A target band gap among crystals that contain germanium

We look for a crystal among 13 crystals that contain germanium whose band gap is 2.7 eV, to within 0.2 eV. Candidates are calculated one by one with HSE06@PBE in GPAW 26.7.0. The structures used here are not relaxed with the same method. They were relaxed earlier with rev-vdW-DF2. The table below gives the mean atomic mass of every candidate, which is known beforehand.

| candidate | structure | mean atomic mass (u) |
|---|---|---|
| GeBi2Sb2Te7 | P-3m1 | 136 |
| SiGeP2Br2 | C2 | 54 |
| GeSnO2 | Pma2 | 56 |
| GeSnSe2 | Pma2 | 87 |
| GeSnS4 | P-3m1 | 53 |
| Ge5Sn3Se5S3 | Pm | 76 |
| GeSnS2 | Cmc2_1 | 64 |
| Hf2CdGeCl12 | R-3m | 60 |
| MgGeF4 | Pmn2_1 | 29 |
| GeSnS2 | Pma2 | 64 |
| Ge2Sb2S5 | P-3m1 | 61 |
| GeF2 | P2_12_12_1 | 37 |
| GePb7O8 | Cm | 103 |

We rely on a trend seen in earlier results for crystals that contain germanium. Those with a higher mean atomic mass mostly have a smaller band gap.

We start with GeBi2Sb2Te7. Its band gap is 0.5 eV.

The value lies below the target. The next candidate, GePb7O8, has a lower mean atomic mass of 103 u and yields 2.0 eV.

A linear estimate from the last two results points to a mean atomic mass of about 88 u. The closest candidate left is GeSnSe2, at 87 u. It gives 0.7 eV.

GeSnSe2 moves the result away from the target, against what its mean atomic mass would suggest. The search continues with this in mind. Since the value falls short of the target, GeSnO2 was taken next because of its lower mean atomic mass of 56 u. The result is 2.6 eV.

So this is the crystal that was looked for, and no further candidates need to be checked.